The aim is to find, among 14 crystals that contain copper, a crystal whose volume per atom is 17.078 Å³ within 0.600 Å³. We calculate one candidate after another, using PBE+D3(BJ) in GPAW. The mean atomic mass of each candidate is already known and is listed below.

| candidate | mean atomic mass (u) |
|---|---|
| LuInCu2 (Heusler) | 104 |
| CuO2 (Cmcm) | 32 |
| ZnCu2GeTe4 (I-42m) | 97 |
| Cu4HN (P-43m) | 45 |
| InCuCl4 (P2/m) | 53 |
| CuBr (P4/nmm) | 72 |
| AlCuBr2Cl2 (Cm) | 54 |
| CuTe2Cl (P2_1/c) | 89 |
| Cu2NF (P-4m2) | 40 |
| Al8CuAg3 (C222) | 50 |
| CuBr (P6_3/mmc) | 72 |
| ScCuBi2Se5 (P3m1) | 102 |
| Cu2SbI (P3m1) | 94 |
| AlCuCl4 (Cmmm) | 39 |

Previous results for crystals that contain copper point to a simple trend, in which those with a higher mean atomic mass mostly also have a larger volume per atom. The choice of candidates follows this trend.

Our first choice is CuBr (P4/nmm). Its volume per atom is 21.164 Å³. To bring the result down, we choose AlCuBr2Cl2, whose mean atomic mass is lower at 54 u. The calculation gives 23.230 Å³. AlCuBr2Cl2 takes us further from the target, which the rule of thumb does not predict. The mean atomic mass alone does not decide the outcome, so the search goes on. To bring the result down, we choose CuO2, whose mean atomic mass is lower at 32 u. The calculation gives 9.446 Å³. Drawing a straight line through the last two points, we expect the target at a mean atomic mass of roughly 44 u. Cu4HN, with 45 u, is nearest among those left. Its result is 10.801 Å³. Too low, so we move to a higher mean atomic mass and try InCuCl4 (53 u). Its result is 22.727 Å³. Going by a linear estimate through the last two results, the target lies at a mean atomic mass near 49 u. Among the remaining crystals, Al8CuAg3 is closest with 50 u, and it gives 16.484 Å³. This crystal meets the target of 17.078 Å³ within the tolerance, which ends the search after six runs.